Target: a volume per atom of 14.760 Å³ for Al6CuIr (P-6m2), within 0.050 Å³. Variable: pressure. Method: PET-MAD-S 1.6 in UPET. Runs are available only at 0, 2.5, 5 and 10 GPa.

Run 1 at 0 GPa yields 15.317 Å³.

Current result: too high. Because pressure lowers the volume per atom, the search moves to 5 GPa. Result: 14.737 Å³.

The target was 14.760 Å³. This result is within tolerance, and the search stops here.